Target Debye temperature for LiPN2 (I-42d): a search over the strain along [100] under uniaxial stress

I looked for the strain along [100] under uniaxial stress at which the Debye temperature of LiPN2 (I-42d) reaches 910.7 K, within 0.5 K, by calculating it with PBEsol in Quantum ESPRESSO 7.5. Only -1, 0, +1 and +2 % can be used as settings.

At 0 %, the first calculation yields 906.9 K. This is below the target, and a single run does not show which way to go, so I made a second run at −1 %. It gives 910.8 K. With 910.8 K at −1 %, the target is met after two runs. An interpolation between the runs places exactly 910.7 K at about −0.97 %.